At which share of Y replaced by In does the volume per atom of YCuO2 (R-3m) come to 13.608 Å³, within 0.070 Å³? The question is addressed by calculations with PBEsol, carried out in the unnamed plane-wave code. Runs can be carried out at 0, 33.3, 66.7 and 100 %, and at no other settings.

A first calculation is made at 66.7 % and gives 14.145 Å³.

The value is too high. Since one run alone does not indicate the direction, a second calculation follows at 100 %, yielding 13.636 Å³.

Since the target of 13.608 Å³ is met within the tolerance, the search stops here.